Finding the biaxial strain in the (001) plane that gives ZrHfSi2O8 (I-4m2) a chosen minimum direct gap

We want to know at which biaxial strain in the (001) plane the minimum direct gap of ZrHfSi2O8 (I-4m2) comes to 5.61 eV, allowing a deviation of 0.02 eV. Calculations with PBEsol in VASP give the answer. The set of allowed settings is limited to -4.5, -3, -1.5 and 0 %.

As a starting point, we take -3 %. The result is 5.49 eV. We are below the target, but one run cannot tell us the direction. A second run at 0 % gives 5.17 eV.

The last two runs define a straight line, which crosses the target at about -4.1 %. At -4.5 %, the nearest available setting, the result is 5.60 eV. This is within the tolerance, so the search ends after three runs.

For reference, the following table collects every run from this section in the order they were made.

```
strain (%)	minimum direct gap (eV)
-3	5.49
0	5.17
-4.5	5.60
```